# Which of the crystals that contain arsenic has the wanted transverse speed of sound

Among 11 crystals that contain arsenic, which one reaches a transverse speed of sound of 2.56 km/s, to within 0.05 km/s? Candidates are calculated one by one with SevenNet-0 in SevenNet.

The candidates and their known mean atomic masses are:

| candidate | mean atomic mass (u) |
|---|---|
| GaInAsN (I2_12_12_1) | 68 |
| Al3In3SbAs3P2 (P31m) | 69 |
| In3SbAs2 (Cm) | 103 |
| EuSnAsN (P3m1) | 90 |
| GaAlAs2 (I-42d) | 62 |
| Al5AsP2N2 (R3m) | 30 |
| In6As5P (Cm) | 91 |
| AlInSbAs (P3m1) | 85 |
| Al3SbAs2 (Cm) | 59 |
| AlGaBAs3 (P3m1) | 55 |
| AlInBiAs (Pm) | 106 |

Earlier results for crystals that contain arsenic show that those with a higher mean atomic mass mostly have a lower transverse speed of sound. This guides the choice of the next candidate.

Starting with In3SbAs2, the transverse speed of sound is 1.60 km/s.

The value falls short, so I move to Al3In3SbAs3P2, where the mean atomic mass is lower (69 u). It gives 2.27 km/s.

A linear estimate from the last two results gives a mean atomic mass of about 54 u. The closest remaining candidate is AlGaBAs3 (55 u). Its result is 2.66 km/s.

The last two results, on a straight line, call for a mean atomic mass near 59 u. Al3SbAs2 comes closest with 59 u and gives 2.57 km/s.

The search is complete after four runs, since this crystal is the one that was looked for.